The lattice parameter a of WSnO5 (I4mm) is to be brought to 5.309 Å, within 0.001 Å, by varying the pressure. Each run is a PBE calculation in GPAW 26.7.0. Runs are possible only at the following settings: 0, 1.5, 3 and 6 GPa.

Starting at 0 GPa, the result is 5.327 Å. The result so far is too high. As pressure usually shortens the lattice parameters, the search moves to 3 GPa, which yields 5.309 Å. This matches the target of 5.309 Å within the tolerance, so the search ends after two runs.